We sought the pressure at which the minimum direct gap of SiGe (P3m1) reaches 1.316 eV, within 0.007 eV, using LAK calculations in VASP. Only the settings 0, 1, 2 and 3 GPa are accessible in the present set of runs.

A first calculation at 1 GPa results in 1.365 eV.

The value exceeds the target, and with a single run the direction is unknown. At 3 GPa, a second calculation gives 1.448 eV.

At 0 GPa, the setting closest to the linear estimate of -0.2 GPa, the result is 1.317 eV.

The result agrees with the target of 1.316 eV within the tolerance, so the search stopped here.